Reaching a chosen volume per atom in Si3Ge4Sn (P-43m) by adjusting the biaxial strain in the (001) plane

This work finds, by PBEsol calculations with VASP 6.6.1, the biaxial strain in the (001) plane for which the volume per atom of Si3Ge4Sn (P-43m) equals 23.4 Å³ to within 0.1 Å³. We considered exclusively the values -2, -1, 0, +1 and +2 %.

The first run, at 0 %, gives 22.8 Å³. Physical reasoning sets the next step: stretching a crystal usually gives it more volume. As the value is too low, the search continues at +2 % and obtains 23.4 Å³. This lies within the tolerance of the target, so the search ends after two runs.